**Finding the pressure at which Sr2NbInO6 (Fm-3m) reaches a set minimum direct gap**

At which pressure does the minimum direct gap of Sr2NbInO6 (Fm-3m) reach 3.706 eV, within 0.005 eV? I answer this with PBE calculations in GPAW. Runs are possible at 0, 1.5, 3 and 4.5 GPa, and at no settings outside this list.

The first run, at 0 GPa, gives 3.673 eV. Run one was made at the extreme setting and fell short of the target. With the remaining settings all on one side, 1.5 GPa came next. Its result was 3.704 eV. The search is complete after two runs, as the result falls within the tolerance.